Determination of the biaxial strain in the (100) plane that yields a prescribed mean nearest-neighbour distance in TiNbSi4 (F222)

The biaxial strain in the (100) plane at which the mean nearest-neighbour distance of TiNbSi4 (F222) reaches 2.535 Å, within 0.001 Å, is sought here by calculations with PBEsol in VASP 6.6.1. The settings considered here are restricted to 0, +0.5, +1 and +1.5 %.

At +0.5 %, a value of 2.544 Å is obtained.

It is known that stretching a crystal usually moves its atoms apart. With the current value too high, the calculation was therefore repeated at 0 %, which yielded 2.535 Å.

With this value, the target of 2.535 Å is met within the tolerance, so the search was ended after two runs.